The question addressed here is what strain along [001] under uniaxial stress gives In6AsP5 (Cm) a transverse strain of 0.6 %, within 0.1 %. It is answered by a sequence of PET-MAD-S 1.6 calculations in UPET 0.3.1. Calculations are available only at the following settings: -2, -1, +1 and +2 %.

A first calculation at +2 % returns -0.6 %. So far the result is too low. It is known that a crystal that is stretched in one direction usually shrinks across it. The search therefore moves to -1 %, which yields 0.3 %. Linear estimation from the two latest results suggests a setting of about -2.0 %. The nearest one available, -2 %, returns 0.6 %. The deviation from the target is within the tolerance, and the search stops here.